## Selection among crystals that contain tin by band gap

The target is a band gap of 2.60 eV, with a tolerance of 0.20 eV, and the candidates are 11 crystals that contain tin. Their band gap is calculated individually with LDA in the unnamed plane-wave code.

The volume per atom of each candidate is known from earlier calculations and is listed in the following table.

| candidate | structure | volume per atom (Å³) |
|---|---|---|
| SrCaZr4Sn2O12 | I4/mmm | 13.829 |
| CaMg5GeSnO2 | Amm2 | 15.931 |
| Sr2HfSnO6 | C2/m | 12.979 |
| TaSnS4 | P2/m | 20.572 |
| Ti2SnPb3O9 | Cm | 12.409 |
| SrCaSn2O6 | I-42m | 12.461 |
| Hf3SnO8 | P-4m2 | 10.790 |
| SiGeSnPb | Pmm2 | 28.117 |
| Ca2HfSnO6 | C2/m | 12.252 |
| Nb2Si3Sn2C3 | R3m | 14.998 |
| GeSn3C2 | I-4m2 | 19.021 |

In earlier results for crystals that contain tin, the volume per atom and the band gap mostly move in opposite directions, a larger volume per atom corresponding to a smaller band gap. This trend directs the search.

CaMg5GeSnO2 is calculated first and gives 0.00 eV. The value lies below the target. Choosing a smaller volume per atom, the next candidate is Hf3SnO8 at 10.790 Å³, giving 2.68 eV. The crystal sought has thereby been found, after two runs in total.